Sought: the pressure at which BaSrZrHfO6 (P2/m) has a lattice parameter c of 5.8975 Å, within 0.0060 Å. Calculated with RPBE in SIESTA 5.4.2. The available settings are limited to 0, 2, 4, 6 and 8 GPa.

First run at 6 GPa: 5.8727 Å.

The value so far is too low. Since pressure usually shortens the lattice parameters, the next run uses 4 GPa, which gives 5.9002 Å. This meets the target within the tolerance. The search ends after two runs.